Calculations with PET-MAD-S 1.6 in UPET are used to determine the biaxial strain in the (001) plane at which the density of Zr4CN3 (Pm-3m) equals 6.744 g/cm³, within 0.030 g/cm³. Runs can be performed at -2.4, -1.2, 0, +1.2 and +2.4 %, and at no other setting.

A first calculation at 0 % gives 7.029 g/cm³. It is known that stretching a crystal usually lowers its density. As the value was too high, the search moved to +1.2 %, and the result was 6.888 g/cm³. A straight line through the last two runs reaches the target at about +2.4 %. The nearest available setting is +2.4 %, which gives 6.755 g/cm³. This is within the tolerance, and the search was stopped after three runs.